Target: a band gap of 7.47 eV, within 0.30 eV, among 12 crystals that contain silicon. Calculations run one candidate at a time, with mBJ in VASP 6.6.1. Relaxation was done separately, with r2SCAN, ahead of these calculations. The mean atomic mass is already known for every candidate and is listed below.

```
candidate,structure,mean atomic mass (u)
K3AuSi3Ge,Pmn2_1,58.9
SiGeO4,P6_3,27.5
Y2Si2O7,Fd-3m,31.5
SiGeSnO6,P2,35.0
Si5Ge3,Cm,44.8
SiGeSe2S2,P1,53.8
Zn3CdSi2Ge2O12,P1,35.1
HfSi2GeO8,Pmmm,36.3
Lu2SiGeO7,Cm,51.1
CdCu4HgSi2O8,Pm,47.0
HfSi5N8,R-3m,30.8
RbAlSiO4,P6_3,29.2
```

In crystals that contain silicon, mean atomic mass is a useful guide, since earlier results mostly pair a higher mean atomic mass with a smaller band gap.

Starting with SiGeSnO6: 5.42 eV. That is below the target, so the next candidate should have a lower mean atomic mass: SiGeO4, whose mean atomic mass is 27.5 u. It gives 7.32 eV. Close enough to 7.47 eV, so this crystal is the one looked for.